Candidates among crystals that contain magnesium for a required volume per atom

Calculations with r2SCAN in the unnamed plane-wave code were performed for one candidate at a time, in order to identify among 13 crystals that contain magnesium one whose volume per atom is 19.0 Å³, within 1.0 Å³.

The following table gives the known mean atomic mass of every candidate.

| candidate | structure | mean atomic mass (u) |
|---|---|---|
| MgGeSb2 | P-4m2 | 85 |
| Mg2Sn | Fm-3m | 56 |
| MgO | rock salt | 20 |
| MgS3 | Pmm2 | 30 |
| SrMg | CsCl type | 56 |
| Mg3CdSe4 | I4/mmm | 63 |
| Sr2MgAl3 | P6_3/mmc | 47 |
| MgI2 | CdI2 type | 93 |
| MgO2 | R-3m | 19 |
| MgB | CsCl type | 18 |
| BaMgAsF | P4/nmm | 64 |
| MgSi | P4/mmm | 26 |
| Mg2SO | P4/mmm | 24 |

Earlier results for crystals that contain magnesium show that those with a higher mean atomic mass mostly have a larger volume per atom. This relation was used to guide the choice of candidates. The first candidate is MgO2, whose volume per atom was calculated as 10.0 Å³. This result is too low, so a candidate with a higher mean atomic mass was taken next: Sr2MgAl3, with a mean atomic mass of 47 u. It gave 25.1 Å³. The two most recent results, joined by a straight line, point to a mean atomic mass of roughly 36 u. MgS3, with 30 u, is the nearest remaining candidate, and its calculation gave 18.7 Å³. The search was accordingly concluded, this crystal being the one that was looked for.